Which of 13 crystals that contain tantalum has a minimum direct gap within 0.2 eV of 3.1 eV? Candidates are calculated one by one with PBE0@PBE in GPAW. All structures had previously been relaxed with PBE. The candidates and their known mean atomic mass are as follows.

```json
[
  {"candidate": "TaNbH2O6 (R3)", "mean atomic mass (u)": 37.2},
  {"candidate": "LaTa2AlSe8 (C2)", "mean atomic mass (u)": 96.6},
  {"candidate": "NaTa2HO6 (R3)", "mean atomic mass (u)": 48.2},
  {"candidate": "TaBrO2 (P4/mmm)", "mean atomic mass (u)": 73.2},
  {"candidate": "LiTaO3 (C2/c)", "mean atomic mass (u)": 47.2},
  {"candidate": "NaLiTaNbSe6 (R3)", "mean atomic mass (u)": 77.8},
  {"candidate": "CsLiTa2O6 (R3m)", "mean atomic mass (u)": 59.8},
  {"candidate": "TaNbO5 (I4mm)", "mean atomic mass (u)": 50.6},
  {"candidate": "Cs4TaBiCl12 (R-3m)", "mean atomic mass (u)": 74.8},
  {"candidate": "TaHO3 (R-3)", "mean atomic mass (u)": 46.0},
  {"candidate": "Sr2TaInN4 (C2/m)", "mean atomic mass (u)": 65.9},
  {"candidate": "NaLiTaNbS6 (R3)", "mean atomic mass (u)": 49.6},
  {"candidate": "LiTa2HO6 (R3)", "mean atomic mass (u)": 46.6}
]
```

The candidates are crystals that contain tantalum. For such crystals that contain tantalum, earlier results link a higher mean atomic mass with a smaller minimum direct gap in most cases. The choice relies on this link. The first calculation, for NaTa2HO6, yields a minimum direct gap of 6.2 eV. Since the value is above the target, a crystal with a higher mean atomic mass is chosen next. This is NaLiTaNbSe6 (77.8 u), which gives 2.0 eV. Fitting a straight line to the last two points gives a target mean atomic mass near 70.0 u. TaBrO2, with 73.2 u, is the nearest candidate left and gives 4.2 eV. On a linear estimate, the target corresponds to a mean atomic mass of about 75.5 u. Among the candidates not yet tried, Cs4TaBiCl12 is closest with 74.8 u. Its result is 3.1 eV. With this result the target of 3.1 eV is met, and the search stops after four runs.